Exercise: at which strain along [001] under uniaxial stress does the volume per atom of CoNi6Cu (P4/mmm) reach 10.445 Å³, within 0.005 Å³? Calculations with PBEsol in VASP answer this. The available settings are limited to -1.6, -0.8, 0, +0.8 and +1.6 %.

At 0 %, the first run gives 10.487 Å³. With the value too high and given that stretching a crystal usually gives it more volume, the search moves to -0.8 %. Result: 10.464 Å³. Drawing a straight line through the last two points puts the target near -1.46 %. We run the nearest setting, -1.6 %, and get 10.444 Å³. This lies within the tolerance, so the search ends after three runs.

The table below collects each run in turn, from first to last.

```
strain (%)  volume per atom (Å³)
0                         10.487
-0.8                      10.464
-1.6                      10.444
```